Suppose we need the maximum atomic spin moment of YCo2 (cubic Laves) to be 1.298 μB, within 0.004 μB. Calculations with mBEEF in VASP 6.6.1 tell us which biaxial strain in the (111) plane achieves this. These calculations start from structures previously relaxed with PBEsol. Calculations are available only at the following settings: -1.6, -0.8, 0, +0.8 and +1.6 %.

The first run, at 0 %, gives 1.219 μB.

Since the result is too low and one point says nothing about the trend, we add a run at +1.6 %. It gives 1.300 μB.

This is close enough to 1.298 μB to end the search, which took two runs in total.